A target mean nearest-neighbour distance of 2.799 Å, with a tolerance of 0.001 Å, is set for CuAg2Sn (Pmn2_1). The required biaxial strain in the (001) plane is located by calculations with PBEsol in the unnamed code. The available settings are limited to -1.5, -1, -0.5 and 0 %.

The initial calculation is performed at -1.5 % and yields 2.789 Å.

The value obtained so far is too low. Since stretching a crystal usually moves its atoms apart, -1 % was run next, and 2.793 Å was obtained.

As the last step fell short, the search continues in the same direction at -0.5 %, where 2.799 Å is found.

With this, 2.799 Å is reached within the tolerance, and no further setting is tried.